# Finding the biaxial strain in the (001) plane that gives Ba2TiSnO6 (P4/mmm) a chosen density

This page records a search for the biaxial strain in the (001) plane at which the density of Ba2TiSnO6 (P4/mmm) comes to 6.566 g/cm³, with a tolerance of 0.006 g/cm³. All runs use rigid-ion Morse in LAMMPS 22 Jul 2025. The set of possible runs is fixed: -0.5, 0, +0.5 and +1 %.

We start at 0 %, which gives 6.637 g/cm³. As stretching a crystal usually lowers its density, and the result so far is too high, +0.5 % is tried next. It yields 6.600 g/cm³. On a straight line through the two most recent points, the target would be met at about +0.96 %. The closest available setting, +1 %, gives 6.563 g/cm³. This meets the target of 6.566 g/cm³ within the tolerance, so no further runs are needed.

The table below lists every run described above, in the order they were carried out.

```
strain (%),density (g/cm³)
0,6.637
0.5,6.600
1,6.563
```